## Finding the biaxial strain in the (001) plane for a target mean nearest-neighbour distance in Al3SbAs2 (I-4m2)

We look for the biaxial strain in the (001) plane that brings the mean nearest-neighbour distance of Al3SbAs2 (I-4m2) to 2.537 Å (tolerance 0.002 Å), calculating with PBE in the unnamed plane-wave code. Settings available for runs: -2, -1, 0, +1 and +2 %. Intermediate values are not covered.

At 0 %, the calculation gives 2.531 Å. So far the result is too low. It is known that stretching a crystal usually moves its atoms apart, so +1 % is the next setting to try. It gives 2.540 Å. Neither 0 % nor +1 % gives a result within the tolerance, although the target 2.537 Å lies between them and no setting lies in between. Of the two, +1 % is closer, with 2.540 Å. A linear estimate places the target at about +0.7 %.